Finding the share of Nb replaced by Hf at which Nb3B2 (P4/mbm) reaches a given formation energy

At what share of Nb replaced by Hf does the formation energy of Nb3B2 (P4/mbm) reach −0.6560 eV/atom, to within 0.0100 eV/atom? We answer this with calculations using r2SCAN in the unnamed plane-wave code. Only the settings 0, 16.7, 50, 83.3 and 100 % are open to calculation, so the search proceeds over this list alone.

We begin at 50 % and obtain −0.6089 eV/atom. The value is above the target. Since one run alone does not show the direction, we try 83.3 % next and obtain −0.5317 eV/atom.

Drawing a straight line through the last two results, we expect the target near 30 %. We therefore run at 16.7 %, the closest setting available, and obtain −0.6622 eV/atom. Since this is close enough to the target of −0.6560 eV/atom, no further runs are needed.